Which of 11 crystals that contain tellurium has a maximum zone-centre phonon frequency without LO shift of 278 cm⁻¹, within 7 cm⁻¹? We calculate the maximum zone-centre phonon frequency without LO shift with r2SCAN+rVV10 in the unnamed plane-wave code, one candidate at a time. Before we start, it helps to look at the volume per atom of each candidate, which is known from earlier calculations.

| candidate | structure | volume per atom (Å³) |
|---|---|---|
| Sc3BiTe2Se4 | Cm | 27.267 |
| GeBi2Te4 | R3m | 32.623 |
| Mo3Te5Se | R3 | 25.312 |
| Pb2Bi2Te5 | P-3m1 | 35.218 |
| Zn2TeSe | P3m1 | 25.259 |
| Mo2Te3Se | P3m1 | 24.318 |
| MoTe2 | R3m | 25.824 |
| MoTe2 | P6_3/mmc | 25.681 |
| As2Te3 | C2/m | 29.189 |
| Ba2Bi2Te5 | P-3m1 | 38.910 |
| AlGeTe3 | P-31m | 29.859 |

Earlier results tell us something helpful about crystals that contain tellurium: those with a larger volume per atom mostly have a lower maximum zone-centre phonon frequency without LO shift. We let this guide the search.

The first candidate is Mo2Te3Se, and its maximum zone-centre phonon frequency without LO shift comes out as 318 cm⁻¹.

To bring the value down toward the target, we try Sc3BiTe2Se4, with a larger volume per atom of 27.267 Å³. The result is 275 cm⁻¹.

This is within the tolerance of the target, so this crystal is the one we were looking for.